10 crystals of space group C2/m. Looking for a band gap of 0.564 eV (within 0.030 eV). One calculation per candidate, r2SCAN+rVV10 in the unnamed code. Earlier calculations give the formation energy of each candidate. They are listed below.

```
candidate   formation energy (eV/atom)
ZrPtS4                           −1.09
Ga4Te3S3                         −0.40
HfPtS4                           −1.11
TiPtS4                           −0.98
Sc4AlN5                          −2.05
LiGaCo2O4                        −1.29
Mg4Zn3O7                         −2.41
In4Te3S3                         −0.52
Ti3TaMn4                         −0.13
Bi4Sb2Te8S                       −0.24
```

We pick using a trend seen before in crystals of space group C2/m. Those with a higher formation energy mostly have a smaller band gap. The trend is not assumed beyond crystals of space group C2/m. First candidate: LiGaCo2O4. Band gap: 0.000 eV. Too low a result points to a lower formation energy, and Sc4AlN5, at −2.05 eV/atom, is calculated next, yielding 0.580 eV. This is the one. We stop here.